### Finding the biaxial strain in the (001) plane that gives MgZn3O4 (I-42m) the volume per atom we want

The question here is simple: which biaxial strain in the (001) plane gives MgZn3O4 (I-42m) a volume per atom of 11.819 Å³, to within 0.010 Å³? We answer it step by step with PBEsol calculations in Quantum ESPRESSO. You cannot pick any setting you like, though. A run can be carried out at -1.2, 0, +1.2 and +2.4 % only.

At 0 %, the first run comes out at 11.800 Å³. At the moment the value is too low. It helps to recall that stretching a crystal usually gives it more volume. Following this, we choose +1.2 %, and the result is 11.853 Å³. Between the neighbouring settings 0 % and +1.2 %, the result passes the target of 11.819 Å³, yet neither lands within the tolerance. The search therefore ends without a match. The nearest result is 11.800 Å³, for 0 %, and interpolating in a straight line puts the target at about +0.4 %.